For HfZn2SnO6 (R3), the biaxial strain in the (11-20) plane is changed until the density is 7.20 g/cm³, within 0.02 g/cm³. All runs are done with SevenNet-0 in SevenNet 0.13.0. Only the values -2.4, -1.2, 0, +1.2 and +2.4 % can be sampled in the calculations.

A first run at 0 % yields 7.37 g/cm³. The value is too high at this point. We moved to +2.4 %, since stretching a crystal usually lowers its density. The new value is 7.19 g/cm³. This is within the tolerance of the target. The search ends here. Between the runs, an interpolation puts the exact value of 7.20 g/cm³ at about +2.27 %.